## Which pressure yields the wanted mean nearest-neighbour distance for Ta3As5 (Pmmm)

Runs with r2SCAN in VASP search for the pressure that brings the mean nearest-neighbour distance of Ta3As5 (Pmmm) to 2.7026 Å, within 0.0030 Å. Runs are possible only at 0, 4, 8 and 12 GPa.

Starting at 0 GPa yields 2.7229 Å.

Current value: too high. It is known that pressure usually brings the atoms closer together. Accordingly, 4 GPa comes next and gives 2.7043 Å. Close enough to 2.7026 Å. The search stops after two runs.